### Candidates among crystals that contain zinc with a prescribed transverse speed of sound

Among 13 crystals that contain zinc, a crystal with a transverse speed of sound of 4.44 km/s, within 0.06 km/s, is sought. Calculations with PET-OMAD-S in UPET are carried out for one candidate after another.

The mean atomic mass of each candidate is already known and is listed below.

```json
[
  {"candidate": "Ba2ZnWO6", "structure": "Fm-3m", "mean atomic mass (u)": 61.99},
  {"candidate": "ZnSiN2", "structure": "P3m1", "mean atomic mass (u)": 30.37},
  {"candidate": "LiZn2InSe4", "structure": "I-42m", "mean atomic mass (u)": 71.05},
  {"candidate": "ZnCuSe2", "structure": "R3m", "mean atomic mass (u)": 71.72},
  {"candidate": "Mg2Zn3Te3Se2", "structure": "R3m", "mean atomic mass (u)": 78.55},
  {"candidate": "MgZnBeTe3", "structure": "P3m1", "mean atomic mass (u)": 80.25},
  {"candidate": "ZnCdSe2", "structure": "Cm", "mean atomic mass (u)": 83.93},
  {"candidate": "ZnCdSe2", "structure": "R3m", "mean atomic mass (u)": 83.93},
  {"candidate": "ZnHg3Te4", "structure": "P-4m2", "mean atomic mass (u)": 147.19},
  {"candidate": "Mg3Zn2HgSe2S4", "structure": "Cm", "mean atomic mass (u)": 57.54},
  {"candidate": "CaZnGaPt", "structure": "R3m", "mean atomic mass (u)": 92.57},
  {"candidate": "Mg2ZnGe3S6", "structure": "P2/m", "mean atomic mass (u)": 43.69},
  {"candidate": "ZnHgSnSe2S2", "structure": "C2", "mean atomic mass (u)": 86.68}
]
```

The choice was guided by earlier results for crystals that contain zinc, in which the transverse speed of sound is mostly lower where the mean atomic mass is higher.

The calculation for the first candidate, ZnCdSe2 (R3m), yields 1.94 km/s. Since the value is too low, a candidate with a lower mean atomic mass is chosen. ZnSiN2 (30.37 u) gives 4.42 km/s. The target 4.44 km/s is thereby met, so this crystal was taken as the one looked for.